## On the choice of biaxial strain in its plane that gives Bi2S3 (single layer) a desired ionisation energy

The question here is at which biaxial strain in its plane the ionisation energy of Bi2S3 (single layer) reaches 6.45 eV, within 0.01 eV, and calculations with PBEsol in VASP 6.6.1 are used to answer it. Runs are possible at no settings other than -2, -1, 0, +1 and +2 %, so the question can be answered only to within the spacing of this set.

The first run, at 0 %, gives 6.39 eV. The value so far lies below the target, but one run alone does not reveal the direction in which to move, so a second is made at +1 %, giving 6.42 eV.

A straight line through the last two runs reaches the target at about +2.0 %. The nearest available setting is +2 %, which gives 6.45 eV. This lies within the tolerance, and the search ends here.